Which of 8 crystals that contain germanium has a density of 4.71 g/cm³, within 0.09 g/cm³? We calculate the density with PBE in Quantum ESPRESSO 7.5, one candidate after another.

We start from the known mean atomic mass of the candidates, listed below.

| candidate | structure | mean atomic mass (u) |
|---|---|---|
| ScTaGe4 | F222 | 86 |
| Mg4SiGe | P4/mmm | 33 |
| SiGe7 | Pmm2 | 67 |
| Mg6SiGe2 | Immm | 35 |
| SiGe9 | R3m | 68 |
| Si9GeSn6 | R3m | 65 |
| GeO2 | P6_3/mmc | 35 |
| SiGe4Sn3 | Amm2 | 84 |

Earlier results for crystals that contain germanium show that those with a higher mean atomic mass mostly have a higher density. This guides the choice of candidates. The search starts at Si9GeSn6, whose density is 4.13 g/cm³. The value falls short of the target, so we move to SiGe9, whose mean atomic mass of 68 u is higher. It gives 4.83 g/cm³. We continue with SiGe7, whose mean atomic mass is lower at 67 u, because the last result is too high. This yields 4.76 g/cm³. The value lies within the tolerance, so this is the crystal in question and no further candidates need checking.